# Screening crystals of space group C2/m by mean nearest-neighbour distance

I am looking for a crystal among 15 crystals of space group C2/m whose mean nearest-neighbour distance is 2.5035 Å, within 0.0300 Å. Each candidate is calculated in turn with MACE-MPA-0 in MACE. Each candidate's mean atomic mass is already available and appears in the table below.

```
candidate    mean atomic mass (u)
Sn3Pb4Te7                   148.4
AlGa2Cu3O6                   37.8
Pt6Si3Ge                    132.7
Mg6ZnCdO8                    28.2
Mg2TiGeO6                    26.5
MnGa2FeF10                   31.4
Ba2Sn3O8                     58.4
Sc2Ge2O7                     31.6
CdSnO3                       55.8
BaNa2SnO4                    45.8
YSc3In2P2N4                  47.6
CoCu2                        62.0
Mg2P2O7                      20.2
MgAs2O6                      30.0
Ba2PbBiO6                    78.7
```

Earlier results for crystals of space group C2/m show that those with a higher mean atomic mass mostly have a larger mean nearest-neighbour distance. This guides the choice of the next candidate. The first candidate is CdSnO3, and its mean nearest-neighbour distance comes out as 2.0747 Å. The result is below the target. I turn to a crystal with a higher mean atomic mass, Ba2PbBiO6 (78.7 u), which gives 2.3154 Å. That is too low, so the next candidate should have a higher mean atomic mass: Pt6Si3Ge, with 132.7 u. It gives 2.5005 Å. This is the crystal that was looked for, so the search ends here.